# Finding the right biaxial strain in the (001) plane for a chosen density in SiGe2Sn (Fmm2)

We look for the biaxial strain in the (001) plane that gives SiGe2Sn (Fmm2) a density of 4.531 g/cm³, within 0.007 g/cm³. Each run is a PBEsol calculation in VASP 6.6.1. Runs were possible at a fixed set of settings only. These were 0, +1, +2 and +3 %.

We start at +3 %. The result is 4.484 g/cm³. The current value is too low. Here the physics helps, since stretching a crystal usually lowers its density. The next setting is therefore +1 %. It gives 4.576 g/cm³. Fitting a straight line to the last two runs gives about +2.0 %. So the next run is at +2 %. It gives 4.528 g/cm³. That meets the target of 4.531 g/cm³, so the search is over.